# Share of P replaced by As required for a target band gap in Mg2GeSnP4 (I-4)

The question is which share of P replaced by As brings the band gap of Mg2GeSnP4 (I-4) to 0.61 eV, within 0.04 eV. Calculations with PBEsol in the unnamed code answer it. Runs are available only at 0, 25, 50, 75 and 100 %.

Starting at 75 %, the calculation gives 0.80 eV. Too high. With one run the direction is unknown, so a second run is made at 25 %: 1.25 eV.

From a straight line through the two latest results, the target is expected near 96 %. At 100 %, the nearest setting available, the result is 0.59 eV. The result lies within tolerance. Total: three runs.